Calculations with PBEsol in the unnamed plane-wave code are used to find the biaxial strain in the (001) plane at which the volume per atom of MgGa2GeN4 (I-4) equals 11.451 Å³ within 0.010 Å³. Runs are restricted to -0.75, 0, +0.75 and +1.5 %, and the search is confined to these settings.

First, 0 %: the run gives 11.536 Å³. It is known that stretching a crystal usually gives it more volume. Because the current value is too high, the next run used -0.75 % and obtained 11.455 Å³. Since the result is within the tolerance, the search ends.